Target: a density of 9.55 g/cm³ for Hf3NbO8 (Cmmm), within 0.01 g/cm³. The setting varied is strain along [010] under uniaxial stress, and each run is carried out with r2SCAN in the unnamed code. No intermediate settings are available, as runs are limited to 0, +1.5, +3 and +4.5 %.

We start at +3 %, which gives 9.64 g/cm³. At this point the result is too high. It is known that stretching a crystal usually lowers its density, so the search moves to +4.5 %, obtaining 9.55 g/cm³. This lies within the tolerance, so the search ends.